At which strain along [11-20] under uniaxial stress does the density of LiGaO2 (R-3m) come to 5.043 g/cm³, within 0.005 g/cm³? I answered this with calculations using PBEsol in SIESTA 5.4.2. Only -1.2, 0, +1.2 and +2.4 % can be used as settings.

At 0 %, the first calculation yields 5.009 g/cm³. The value so far is too low. Since stretching a crystal usually lowers its density, I moved to -1.2 %, which gave 5.044 g/cm³. That is close enough to the target of 5.043 g/cm³, and no further runs were needed.